**Density of TaWN2 (Cm) as a function of biaxial strain in the (001) plane**

The aim is to find the biaxial strain in the (001) plane at which TaWN2 (Cm) has a density of 13.45 g/cm³, within 0.03 g/cm³. Method: r2SCAN in VASP. Calculations can be done at -1.6, -0.8, 0, +0.8 and +1.6 % and at no other setting.

A run at 0 % yields 13.30 g/cm³.

The current value is too low. It is known that stretching a crystal usually lowers its density. This points to −0.8 %, and the run there gives 13.44 g/cm³. The result lies within the tolerance, so no further run is needed.